Task: find which of 12 crystals that contain oxygen has a density of 5.966 g/cm³, within 0.200 g/cm³. The density is calculated for one candidate at a time with PET-MAD-S 1.6 in UPET 0.3.1. For guidance, the mean atomic mass of each candidate is known and tabulated here.

```
candidate  structure  mean atomic mass (u)
Al2SiO5          P-1                 20.26
Lu2ZnO4       I4/mmm                 68.47
Mg2As2O7        C2/m                 28.22
LiRhO2          R-3m                 35.46
NaLaTi2O6      I-42m                 35.36
NaLiVBiO6         R3                 38.58
ZrHfO4        P2_1/c                 55.62
Ta3NbO10        Amm2                 56.84
CdSO4            I-4                 34.74
HfPbO4        I4_1md                 74.95
Nb2O5         I4/mmm                 37.97
BaTiO3          Amm2                 46.64
```

In earlier results for crystals that contain oxygen, mean atomic masses and densities mostly moved in the same direction: a higher mean atomic mass, a higher density. This trend guides the selection here. Starting with CdSO4, the calculated density is 3.364 g/cm³. Below target. The next candidate, ZrHfO4, has a higher mean atomic mass of 55.62 u and returns 7.277 g/cm³. A straight line through the two latest points meets the target near a mean atomic mass of 48.62 u, so BaTiO3 (46.64 u) is chosen. Result: 5.950 g/cm³. The value agrees with 5.966 g/cm³ within tolerance, which identifies this crystal as the one being searched for.